**Finding the thickness of a film with (001) faces that gives WSi2 (I4/mmm) a desired surface energy**

The aim here is to find the thickness of a film with (001) faces at which WSi2 (I4/mmm) has a surface energy of 2.379 J/m² to within 0.006 J/m². We address this with PBE in VASP. Runs are available at 3.9, 7.9, 11.8 and 15.7 Å and at no other settings.

A first run at 15.7 Å returns 2.503 J/m². Because the first run was already at a limit of the range and came out too high, the remaining choices all fall on one side. 11.8 Å was next in line and produced 2.502 J/m².

Since the previous step had not gone far enough, we moved further in the same direction, to 7.9 Å, which gives 2.433 J/m². We are closer now but not there yet, so we went on to 3.9 Å and found 2.375 J/m². This is close enough to 2.379 J/m² to satisfy the tolerance, and the search stops at this point.